## Matching a set formation energy within a group of crystals of space group C2

Calculations with SevenNet-0 in SevenNet search 12 crystals of space group C2 for a formation energy of -0.4741 eV/atom, within 0.1000 eV/atom. One candidate is calculated at a time. The following table shows the mean nearest-neighbour distance for each candidate, taken from earlier calculations.

```
candidate,mean nearest-neighbour distance (Å)
Si3Sn3N8,1.815
FePdSn2Pb2,2.850
Si4GeSnO12,1.656
Ti2SnO6,1.837
NiCu,2.489
Ti2SiO6,1.718
ZrHf5C2,2.271
NaLiAl2Si4O12,1.711
Ti2GeO6,1.785
HfSi4Ge2SnO16,1.670
ZrHf2CN2,2.275
Hf2Si3Ge,2.643
```

Earlier results for crystals of space group C2 suggest a rule. A larger mean nearest-neighbour distance mostly comes with a higher formation energy. Candidates were chosen with this in mind.

The search starts with Si4GeSnO12. The result is -2.3820 eV/atom. The result is below the target. So the next candidate has a larger mean nearest-neighbour distance: ZrHf2CN2, at 2.275 Å. It gives -1.5456 eV/atom. The value is too low. The search moves to a larger mean nearest-neighbour distance. Hf2Si3Ge, with 2.643 Å, gives -0.5221 eV/atom. This crystal is the one sought. The search needed three runs in total.